The target is a maximum zone-centre phonon frequency without LO shift of 107.71 cm⁻¹, within 20.00 cm⁻¹. The candidates are 13 crystals of space group P4/mmm. One candidate at a time is calculated with PBEsol in VASP.

The mean atomic mass of each candidate is already known. The table lists it.

```
candidate  mean atomic mass (u)
Li2InSb                    62.6
LuGaIn2                   118.6
CaMg2SbN                   44.9
PbSb                      164.5
AlCoCu2                    53.3
Cd7Sb                     113.6
NbAl2Ir                    84.8
ZrSiN2                     36.8
TiRu6W                    104.8
YScN2                      40.5
CoNiSn4                    98.7
ZnCdO2                     52.4
NaSb                       72.4
```

Among crystals of space group P4/mmm, a higher mean atomic mass mostly goes with a lower maximum zone-centre phonon frequency without LO shift. This rule comes from earlier results. It is used to pick the next candidate.

First, NaSb is calculated. It gives 182.47 cm⁻¹. This is above the target. The next candidate should have a higher mean atomic mass. The choice is NbAl2Ir (84.8 u), which gives 370.55 cm⁻¹. The calculation for NbAl2Ir did not bring the target closer. Clearly the mean atomic mass does not decide alone. The search continues. Since the value was above the target, PbSb was tried next, with a higher mean atomic mass of 164.5 u. The result was 92.33 cm⁻¹. The crystal matches the target within the tolerance. No further candidates are needed.